Adjusting biaxial strain in the (10-10) plane in Si3N4 (P31c) until the minimum direct gap matches the target

I am searching for the biaxial strain in the (10-10) plane that brings the minimum direct gap of Si3N4 (P31c) to 4.545 eV, within 0.009 eV. Each run is a PBEsol calculation in Quantum ESPRESSO. Runs are possible at -1.5, -1, -0.5 and 0 % and at no other setting.

I started at −1 % and got 4.489 eV. Too low. With a single point I cannot tell the direction, so I tried 0 % as well and got 4.604 eV.

A straight line through the last two runs reaches the target at about −0.51 %. The nearest setting available is −0.5 %, which gives 4.549 eV. Good enough: the result is within tolerance, and I made three runs in total.